Using LDA in GPAW 26.7.0, the mean nearest-neighbour distance of NbN (NiAs type) is calculated at several values of the biaxial strain in the (11-20) plane until it comes to 2.177 Å, within 0.001 Å. The available settings are -0.5, 0, +0.5 and +1 %. Runs at other values are not possible.

Starting at 0 %, the value comes out as 2.174 Å. Current value: too low. Because stretching a crystal usually moves its atoms apart, the search moves toward +1 %. Result: 2.181 Å. A straight line through the last two runs reaches the target at about +0.43 %. The nearest available setting is +0.5 %, which gives 2.177 Å. That is close enough to the target 2.177 Å, and the search ends after three runs.

The runs made so far are gathered in the following table, in order.

```
strain (%)  mean nearest-neighbour distance (Å)
0                                         2.174
1                                         2.181
0.5                                       2.177
```